A target work function among films with (110) faces

We have 13 films with (110) faces. We want one whose work function is 3.1 eV, give or take 0.1 eV. Candidates are calculated one by one with PBEsol in GPAW 26.7.0. From earlier calculations we have the mean nearest-neighbour distance of all candidates. The table lists them.

```
candidate     crystal structure                     film  mean nearest-neighbour distance (Å)
HfRu(110)             CsCl type                    6.8 Å                               2.7258
SiSn3(110)                I-42d                    8.4 Å                               2.7152
ZnAlPd(110)                   –   8 Å, Zn at the surface                               2.4893
ZnRu2Si(110)             P4/mmm                    8.2 Å                               2.4919
MnNi(110)             CsCl type                   10.1 Å                               2.4451
Si2GeC(110)               I-42d                    7.0 Å                               1.9876
Ta(110)                     bcc                   16.3 Å                               2.7977
Rh(110)                       –   8 Å, Rh at the surface                               2.5758
Al2CoRu(110)             P4/mmm                    6.2 Å                               2.4835
SrHf5(110)                 P2/m                    8.3 Å                               2.9453
Ta2Fe(110)                    –  14 Å, Fe at the surface                               2.5956
AgSnPb(110)                Fmmm                    7.4 Å                               2.9081
MoB4(110)                  Immm                   10.1 Å                               1.8299
```

Earlier work on films with (110) faces helps here. In those crystals, the work function mostly falls as the mean nearest-neighbour distance rises. So we pick candidates accordingly.

Our first choice is HfRu(110). The calculation gives 4.5 eV. The result is above the target. We move to AgSnPb(110), with a larger mean nearest-neighbour distance of 2.9081 Å. Its result is 4.0 eV. That is too high. So we pick a crystal with a larger mean nearest-neighbour distance: SrHf5(110), whose mean nearest-neighbour distance is 2.9453 Å. It gives 3.1 eV. That matches 3.1 eV. The search ends after three runs.